How the pressure can bring Cu2AgSn (F-43m) to a wanted volume per atom

This part of the report searches for the pressure that gives Cu2AgSn (F-43m) a volume per atom of 14.0 Å³, within 0.1 Å³, based on calculations with PBEsol in VASP 6.6.1. Only the settings 0, 4, 8 and 16 GPa were available for the runs.

Starting at 0 GPa, the calculation returns 15.5 Å³. It is known that pressure lowers the volume per atom. As the current value was too high, this pointed towards 8 GPa, and that run returned 14.6 Å³.

The last two runs give a straight line that meets the target at roughly 13.3 GPa, and the run at the closest available setting, 16 GPa, gives 14.0 Å³. Since this result lies within the tolerance, the search was complete after three runs.

All the runs discussed so far are summarised below in the sequence in which they were performed.

```
pressure (GPa)  volume per atom (Å³)
0                               15.5
8                               14.6
16                              14.0
```